Among 10 crystals that contain titanium, I searched for one whose Fermi velocity is 3.100 ×10⁵ m/s to within 0.070 ×10⁵ m/s. Each candidate was calculated separately with revPBE in VASP.

Below, each candidate is shown with its mean atomic mass, known in advance.

| candidate | structure | mean atomic mass (u) |
|---|---|---|
| Ti3Sn | Cu3Au type | 65.6 |
| Hf2TiMo | Heusler | 125.2 |
| Ti2Pd | I4/mmm | 67.4 |
| TiAgS2 | R3m | 55.0 |
| TiSnC2 | R-3m | 47.6 |
| TiRe2Mo | Heusler | 129.1 |
| TiCo2Mo | Heusler | 65.4 |
| TiC | rock salt | 29.9 |
| TiSi | Cmmm | 38.0 |
| TiMn2Mo | Heusler | 63.4 |

To choose among the candidates, I rely on earlier results for crystals that contain titanium, which show that those with a higher mean atomic mass mostly have a lower Fermi velocity. Starting candidate: TiSnC2, result 4.945 ×10⁵ m/s. Since the value exceeds the target, I took Hf2TiMo, whose mean atomic mass is higher at 125.2 u. The result was 3.149 ×10⁵ m/s. This is the crystal the search was meant to find, and no further candidates need checking.